At which thickness of a film with (100) faces does the net spin moment per atom of CoPdGe (P4/nmm) reach 0.27 μB, within 0.01 μB? We answer this with PBEsol calculations in GPAW. Our choice is restricted to 3.6, 5.4, 7.1 and 8.9 Å, because these are the only settings at which a run can be done.

At 8.9 Å, the starting point, the result is 0.25 μB.

With the first run at one end of the range giving too low a value, the search can only continue toward the other end. The next step is 5.4 Å, which yields 0.30 μB.

The target lies between the results at 5.4 Å and 8.9 Å, so we try 7.1 Å, which lies between them. It gives 0.27 μB.

Since this lies within the tolerance, we stop here.